At what share of Si replaced by Ge does the formation energy of Si3SnO8 (C2) come to −2.31 eV/atom (within 0.05 eV/atom)? To find out, we ran r2SCAN calculations in the unnamed plane-wave code. Runs can only be done at the following settings: 0, 33.3, 66.7 and 100 %.

We start at 100 % and get −1.67 eV/atom. With the first run at one end of the range and its value too high, the remaining choices all lie on one side. Running 66.7 % gives −1.98 eV/atom. Drawing a straight line through the last two results puts the target near 31 %. We run the closest setting, 33.3 %, and get −2.30 eV/atom. This is close enough to the target of −2.31 eV/atom, which ends the search after three runs.